# Tuning the strain normal to the plane of NiIBr (R3m) by biaxial strain in the (0001) plane

Target: a strain normal to the plane of 1.39 % within 0.10 % for NiIBr (R3m). Variable: biaxial strain in the (0001) plane. Calculations: rev-vdW-DF2, VASP. Only the settings -2, -1, +1 and +2 % are available for calculation.

At +1 %, the first run gives −0.65 %. The value so far is too low. Since a crystal that is stretched in a plane usually gets thinner across it, the next setting is −1 %, on the side this indicates. It gives 0.68 %.

The linear estimate is about −2.1 %, and the nearest setting available is −2 %. It gives 1.37 %. That meets the target of 1.39 % within the tolerance, so no further run is needed.